For 13 crystals of space group R3, the minimum optical phonon frequency is computed candidate by candidate with PBEsol in the unnamed code until one reaches 81 cm⁻¹ within 5 cm⁻¹. Previously calculated bulk moduli for all candidates are as follows.

| candidate | bulk modulus (GPa) |
|---|---|
| AlIn3O6 | 178.0 |
| Mg2HfSiO6 | 162.0 |
| ScAl3O6 | 218.4 |
| Zn6Se5S | 66.7 |
| Mg2SiGeSe6 | 64.0 |
| AlGaIn2Se6 | 70.2 |
| Li2TaNbO6 | 121.0 |
| Mg2TiGeSe6 | 62.7 |
| Al3Co4Si | 192.3 |
| YAlIn2O6 | 162.7 |
| MgZnGe2O6 | 177.3 |
| Mg2Zn3CdO6 | 126.3 |
| LaSc2RuO6 | 159.3 |

Candidates are ordered using a trend found earlier for crystals of space group R3, in which a higher bulk modulus mostly goes with a higher minimum optical phonon frequency.

The search starts with MgZnGe2O6: 131 cm⁻¹. Since the result is too high, the next candidate has a lower bulk modulus. Mg2Zn3CdO6, with 126.3 GPa, gives 78 cm⁻¹. As this result lies within tolerance of the target value, this crystal is the one sought.